The question is which of the 10 crystals of four elements reaches a minimum direct gap of 1.02 eV within 0.20 eV. Each candidate gets its own calculation with r2SCAN in GPAW. The structures were not relaxed with the method used here. They were relaxed with PBE first.

The candidates and their known mean atomic mass are as follows:

```
candidate    structure  mean atomic mass (u)
AlGaSbAs            Cm                  73.3
GaInAsP            R3m                  72.6
Sr2ZrSnO6         C2/m                  48.1
MgH4Cl2O2         C2/m                  14.6
AlGaIn2N4           Cm                  47.8
AlGaInAs3         P3m1                  72.7
Al2Ga2InAs5         Cm                  68.3
Sr2TiPbO6       P4/mmm                  52.6
AlGa7As5P3          Cm                  61.4
SrTi2PbO6         Pmm2                  48.7
```

The candidates are crystals of four elements. In earlier results for such crystals, a higher mean atomic mass mostly went with a smaller minimum direct gap. This rule guides the search.

The first candidate is AlGaSbAs. Its minimum direct gap comes out at 0.76 eV. This is below the target. A candidate with a lower mean atomic mass is needed, and GaInAsP (72.6 u) is chosen. It gives 0.56 eV. This is a step away from the target, contrary to the rule of thumb. The mean atomic mass of GaInAsP did not predict it well. The search continues. Being too low, the result led to the choice of Al2Ga2InAs5, a crystal with a lower mean atomic mass of 68.3 u, which yielded 1.03 eV. This crystal meets the target of 1.02 eV. The search stops here.